At which pressure does the density of Al2Cu (I4/mcm) reach 4.484 g/cm³, within 0.009 g/cm³? Calculations with EAM in LAMMPS 22 Jul 2025 answer this. We can run at 0, 1.5, 3 and 6 GPa. No other settings are possible.

First run: at 6 GPa, the value is 4.600 g/cm³. The value so far is too high. We know that pressure raises the density. This points to 3 GPa as the next setting. It gives 4.513 g/cm³.

The last two runs, joined by a straight line, hit the target near 2.0 GPa. The closest available setting is 1.5 GPa, which gives 4.467 g/cm³. No setting meets the target. The results for the neighbours 1.5 GPa and 3 GPa bracket 4.484 g/cm³, but both miss the tolerance. The nearest is 1.5 GPa, at 4.467 g/cm³. Linear interpolation puts the target near 2.1 GPa.

The table gives each run in the sequence in which it was done.

| pressure (GPa) | density (g/cm³) |
|---|---|
| 6 | 4.600 |
| 3 | 4.513 |
| 1.5 | 4.467 |